## Determination of the pressure that sets the mean nearest-neighbour distance of GaAlN2 (P4/mmm)

For GaAlN2 (P4/mmm), the pressure is varied until the mean nearest-neighbour distance equals 2.043 Å within 0.002 Å. Each run uses LDA in Quantum ESPRESSO 7.5. For this search, runs are limited to 0, 5, 10 and 20 GPa.

The search starts at 10 GPa, which gives 2.030 Å.

0 GPa is chosen next because the value so far is too low and pressure usually brings the atoms closer together. It gives 2.054 Å.

Fitting a straight line to the last two results puts the target near 4.6 GPa. The run is made at 5 GPa, the nearest available setting, and gives 2.042 Å.

The run at 5 GPa gives 2.042 Å, which meets the target of 2.043 Å. The search is complete after three runs.